This section seeks the biaxial strain in the (0001) plane that brings the density of GaIn3Se3S (P3m1) to 5.517 g/cm³, within 0.020 g/cm³. The calculations are done with PET-OMat-S+D3(BJ) in UPET 0.3.1. Only the settings -4.5, -3, -1.5 and 0 % were available for the runs.

A first run is made at 0 % and gives 5.168 g/cm³. It is known that stretching a crystal usually lowers its density. With the present value too low, the next run therefore uses -3 %, which yields 5.397 g/cm³. According to a linear estimate from the last two runs, the target lies near -4.6 %. The closest available setting, -4.5 %, gives 5.529 g/cm³. This is within the tolerance, so the search ends here.